Which of 11 crystals that contain carbon has a formation energy of 0.7296 eV/atom, to within 0.0600 eV/atom? To find out, the formation energy is calculated for one candidate at a time with PET-OMat-S in UPET 0.3.1.

The table that follows sets out the mean nearest-neighbour distance for each candidate, taken from earlier calculations.

```
candidate,mean nearest-neighbour distance (Å)
ZrC (P6_3mc),2.2288
SiC (Ama2),1.7478
Ta2Nb4C3 (P-3m1),2.1973
Cr2Cu2C (P4/mmm),2.1014
TiNb4CN4 (C2/m),2.1482
TaVC (P3m1),2.1061
Hf4Sn2CN (P-3m1),2.4619
Si3C (R3m),2.0309
TaCrAlC (P6_3mc),2.2127
Ti8Al2C3N3 (P3m1),2.2024
NbWCN (P4/mmm),2.1971
```

Earlier results for crystals that contain carbon show that those with a larger mean nearest-neighbour distance mostly have a lower formation energy, which helps to guide the choice.

1. For Ti8Al2C3N3, the first crystal calculated, the formation energy is -1.1686 eV/atom.
2. The last result is too low. Going to a smaller mean nearest-neighbour distance means SiC, with 1.7478 Å, and its result is 0.7036 eV/atom.

This is the crystal being sought, so the search ends here.